**Matching the band gap of LiBiCl4 (single layer) to a target through the biaxial strain in its plane**

At which biaxial strain in its plane does the band gap of LiBiCl4 (single layer) reach 3.758 eV, within 0.007 eV? Calculations with HSE06@PBE in GPAW answer this. Relaxation of the structures was done earlier with PBE. We can run at -1.5, -0.75, 0, +0.75 and +1.5 % and at no other setting.

A first calculation at 0 % yields 3.825 eV.

This exceeds the target, but a single run cannot show the direction. At +0.75 %, the second run yields 3.795 eV.

A straight line through the last two runs reaches the target near +1.67 %. The nearest available setting, +1.5 %, gives 3.763 eV.

This lies close enough to the target of 3.758 eV, and the search is complete after three runs.